The goal is the pressure that brings the lattice parameter c of CaSnB2O6 (R-3) to 15.819 Å, with a tolerance of 0.040 Å. The runs use PBEsol in VASP 6.6.1. Only the settings 0, 3, 6 and 12 GPa are available for runs.

At 0 GPa, the first calculation yields 16.059 Å. The current result is too high, and pressure usually shortens the lattice parameters. The next run therefore uses 3 GPa and yields 15.814 Å. The target of 15.819 Å is met within the tolerance, so no further run is needed.